# Which biaxial strain in the (001) plane gives Sr2TiSnO6 (Fm-3m) the wanted band gap

This search looks for the biaxial strain in the (001) plane at which the band gap of Sr2TiSnO6 (Fm-3m) comes to 3.11 eV, within 0.01 eV, using optB88-vdW in CP2K 2026.2. Before these calculations, we relax all crystal structures with PBEsol. Only the settings -2, -1, 0, +1 and +2 % are available for runs.

At 0 %, the first calculation yields 3.20 eV. The value lies above the target. A single run gives no direction, so we try -2 % next and obtain 3.26 eV. From a linear estimate on the last two points, the target lies at about +3.0 %. The run at the nearest setting, +2 %, gives 3.02 eV. The next run goes to +1 %, inside the interval from 0 % to +2 % that contains the target. It returns 3.11 eV. The result matches the target of 3.11 eV within the tolerance, and the search stops after four runs.